### Finding the share of Ca replaced by Sr at which CaF2 (fluorite) reaches a target transverse speed of sound

Goal: find the share of Ca replaced by Sr that gives CaF2 (fluorite) a transverse speed of sound of 3.02 km/s, to within 0.04 km/s. Method: PET-OMAD-S in UPET. Runs are possible only at 0, 25, 50, 75 and 100 %.

The search begins at 100 %, where the value is 2.85 km/s. As the first run was made at an end of the range and fell short, there is just one direction left to explore. Trying 75 % gives 2.99 km/s. The tolerance is met, and no further run is needed.